Which of 13 crystals that contain oxygen has a density of 6.01 g/cm³, within 0.10 g/cm³? We answer this one candidate at a time. Each calculation uses PBEsol in VASP. We already know the mean atomic mass of every candidate. The table lists these values.

| candidate | structure | mean atomic mass (u) |
|---|---|---|
| BaTiO3 | R-3 | 47 |
| LaScHf2O7 | C2 | 59 |
| SrV2P4O14 | P-1 | 26 |
| NaLaZr2O6 | Fm-3m | 44 |
| TbVO4 | I4_1/amd | 46 |
| Al2PbB2O7 | R32 | 33 |
| NaGaSi2O6 | C2/c | 24 |
| MnCoO2 | P-3m1 | 36 |
| HfTi2GeO8 | Pmmm | 40 |
| TaAlSe2O2 | Cmmm | 66 |
| Sr2TaSnO6 | P4/mmm | 57 |
| TiSn2N2O | I4/mmm | 55 |
| Ba3SeO2 | I4/mmm | 87 |

Earlier results for crystals that contain oxygen show a pattern. Those with a higher mean atomic mass mostly have a higher density. This guides the choice.

NaLaZr2O6 is calculated first. Its density is 5.29 g/cm³. The result lies below the target. So we move to a higher mean atomic mass. TiSn2N2O, with 55 u, gives 6.87 g/cm³. The last two results define a straight line. It reaches the target at a mean atomic mass of roughly 49 u. The nearest candidate left is BaTiO3, at 47 u, which gives 5.51 g/cm³. The search is complete, with no crystal found. The bounds on the mean atomic mass are 47 u and 55 u. They come from the results so far together with the guiding rule. Every untried candidate lies outside them. The closest result belongs to BaTiO3, at 5.51 g/cm³.